In this exercise, the effective hole mass of 13 crystals that contain aluminium is calculated one candidate at a time, using TASK in GPAW, until one comes within 0.02 mₑ of 0.76 mₑ. Structural relaxation was done beforehand, with r2SCAN.

From previous calculations we already know the minimum direct gap of each candidate. These values are collected in the following table.

| candidate | structure | minimum direct gap (eV) |
|---|---|---|
| Al2GaInSb4 | P-4m2 | 1.33 |
| NbAlSi2O8 | I-4m2 | 4.36 |
| SrAl2Bi2 | P6_3/mmc | 0.49 |
| Al2SbAs | Pmn2_1 | 1.81 |
| AlIn2As2P | Imm2 | 1.77 |
| AlP | wurtzite | 3.81 |
| SrAl2As2 | P6_3/mmc | 2.11 |
| AlN | wurtzite | 5.87 |
| Al2BN3 | P6_3mc | 5.82 |
| Al4GaP4N | Imm2 | 1.43 |
| AlSbAs2 | P3m1 | 0.57 |
| SrAl2P2 | P6_3/mmc | 2.34 |
| AlAuSe2 | I-42d | 1.31 |

In earlier results for crystals that contain aluminium, crystals with a larger minimum direct gap have usually had a larger effective hole mass. The search makes use of this trend. The first candidate is SrAl2As2, whose effective hole mass comes out at 0.24 mₑ. The result is below the target, so we move to a crystal with a larger minimum direct gap. We choose AlP (3.81 eV), which gives 0.51 mₑ. From a straight line through the two most recent results, we need a minimum direct gap of about 5.38 eV. Al2BN3, with 5.82 eV, is the closest of the remaining candidates and gives 0.76 mₑ. The target of 0.76 mₑ is met within the tolerance, so this is the crystal we wanted.